Which of 8 crystals of two elements has a transverse speed of sound of 6.83 km/s, within 0.10 km/s? We calculate the transverse speed of sound with vdW-DF3-opt2 in Quantum ESPRESSO, one candidate at a time. Each candidate comes with a known mean atomic mass, as listed below:

| candidate | mean atomic mass (u) |
|---|---|
| ZrN (rock salt) | 52.62 |
| Zr3C2 (P-3m1) | 59.54 |
| CdSe (zinc blende) | 95.69 |
| HgSe (zinc blende) | 139.78 |
| CuO (rock salt) | 39.77 |
| ZnO (rock salt) | 40.69 |
| Si5Sn (I-4m2) | 43.19 |
| MgB2 (P6/mmm) | 15.31 |

Earlier results for crystals of two elements show that those with a higher mean atomic mass mostly have a lower transverse speed of sound, and this guides the choice of the next candidate.

We begin with ZrN and obtain 4.59 km/s. Too low, so we pick a crystal with a lower mean atomic mass, namely CuO at 39.77 u. It yields 2.28 km/s. Here the rule of thumb fails: CuO moves away from the target, which shows that the mean atomic mass is only part of the picture. Since the value is too low, we choose MgB2, with a lower mean atomic mass of 15.31 u. The calculation gives 6.80 km/s. So the search ends here, with the crystal it looks for.